## Finding the biaxial strain in its plane that gives Bi2BrClO2 (single layer) a chosen minimum direct gap

In this part I wanted to find out at which biaxial strain in its plane the minimum direct gap of Bi2BrClO2 (single layer) reaches 2.992 eV, within 0.020 eV. To answer this I ran calculations with PBEsol in Quantum ESPRESSO 7.5. My calculations are limited to the settings -2, -1, 0, +1 and +2 %.

For a starting point I chose -2 %. This gave 3.338 eV.

The starting setting was already at the limit of the range, and the value was too high, so only one direction was left to search. The run with 0 % gave 3.126 eV.

From a linear estimate based on the last two runs, the target should be at about +1.3 %. I ran the closest available setting, +1 %, and got 2.999 eV.

That is close enough to the target of 2.992 eV, and the search ended after three runs.

All of the runs from this section are summarised below in the order they were made.

\begin{tabular}{lr}
\hline
strain (\%) & minimum direct gap (eV) \\
\hline
-2 & 3.338 \\
0 & 3.126 \\
1 & 2.999 \\
\hline
\end{tabular}